Setting the biaxial strain in the (001) plane to obtain a target mean nearest-neighbour distance for In4SbAs3 (Cm)

Using VASP 6.6.1 and PBEsol, we look for the biaxial strain in the (001) plane at which the calculated mean nearest-neighbour distance of In4SbAs3 (Cm) equals 2.6541 Å, allowing a deviation of 0.0020 Å. For this task, the runs have been set up at -1, 0, +1 and +2 % and at no other settings.

The first calculation, at +2 %, yields 2.6744 Å. Our current result is too high, and we know that stretching a crystal usually moves its atoms apart. This tells us which side of the range to search, and the next run, with 0 %, gives 2.6607 Å.

Fitting a straight line through the last two runs, we expect the target at about −1.0 %, so the next run is at −1 %, the nearest possible setting. It gives 2.6503 Å. No available setting meets the target of 2.6541 Å. It lies between the results for the neighbouring settings −1 % and 0 %, yet both miss it by more than the tolerance allows. Of these, −1 % comes closest with 2.6503 Å, while linear interpolation between them places the target at roughly −0.6 %.

Here are all the runs from this section, listed in the order they were carried out.

| strain (%) | mean nearest-neighbour distance (Å) |
|---|---|
| 2 | 2.6744 |
| 0 | 2.6607 |
| −1 | 2.6503 |